## Identifying a crystal with the target volume per atom among crystals that contain gallium

Candidates from 13 crystals that contain gallium are calculated one by one with GFN1-xTB in tblite until one has a volume per atom of 22.9 Å³ within 0.1 Å³. Each candidate's mean atomic mass, already known, is listed in the table.

| candidate | mean atomic mass (u) |
|---|---|
| Ga3AlAs4 (Pmm2) | 67.0 |
| Al4GaIn2P7 (Imm2) | 44.6 |
| Ga4SbAsP2 (Amm2) | 67.2 |
| Al2Ga3As5 (Cm) | 63.8 |
| Al5Ga2Sb2As5 (R3m) | 63.7 |
| Al2Ga3InP6 (C2) | 47.0 |
| Ga3As2P (P6_3mc) | 65.0 |
| Ga4CdSnO8 (F-43m) | 45.6 |
| GaIn2AsP2 (I-4m2) | 72.7 |
| AlGa2InP4 (P222_1) | 50.6 |
| Al2GaIn2P5 (Cm) | 50.8 |
| Al5Ga3As7P (Cm) | 56.2 |
| Al3Ga6InSb2P12 (C2) | 51.2 |

Since earlier results for crystals that contain gallium show that a higher mean atomic mass mostly goes with a larger volume per atom, the choice follows this trend.

1. We start with Al2Ga3InP6, whose volume per atom comes out as 22.5 Å³.
2. This is too low, so a crystal with a higher mean atomic mass follows: AlGa2InP4 (50.6 u), which gives 22.9 Å³.

It is thus the crystal sought, identified after two runs.